# Screening crystals of space group P4/mmm that contain oxygen for a target mean nearest-neighbour distance

This brief records a search among 8 crystals of space group P4/mmm that contain oxygen for a mean nearest-neighbour distance of 2.19 Å (tolerance 0.01 Å). Each candidate is calculated in turn with Quantum ESPRESSO 7.5 at the PBE level.

The mean atomic mass of each candidate is already known and is listed below.

| candidate | mean atomic mass (u) |
|---|---|
| Ba2YTi3O8 | 45.4 |
| SrSn2PbO6 | 62.8 |
| Ca2NbBiO6 | 47.8 |
| Ba2SrPbO | 117.1 |
| Ca2NbAlO6 | 29.6 |
| Ba2CaTi3O9 | 40.2 |
| LiScFe2O4 | 28.4 |
| La2AlRuO6 | 50.2 |

For crystals of space group P4/mmm that contain oxygen, previous results indicate that the mean nearest-neighbour distance is mostly larger where the mean atomic mass is higher. The choice of candidates is guided accordingly.

The first result, for Ba2CaTi3O9, is 2.14 Å. The value lies below the target. Moving to a higher mean atomic mass, the next choice is Ca2NbBiO6 (mean atomic mass: 47.8 u), with the result 2.23 Å. On a linear estimate from the last two results, a mean atomic mass of roughly 44.4 u is required. The nearest remaining candidate is Ba2YTi3O8, at 45.4 u, which yields 2.14 Å. Result: no crystal found. Judging by the results so far and the rule that guided the search, the mean atomic mass of the sought crystal is expected to lie between 45.4 u and 47.8 u. No untried candidate lies in this interval. The closest result was 2.23 Å, for Ca2NbBiO6.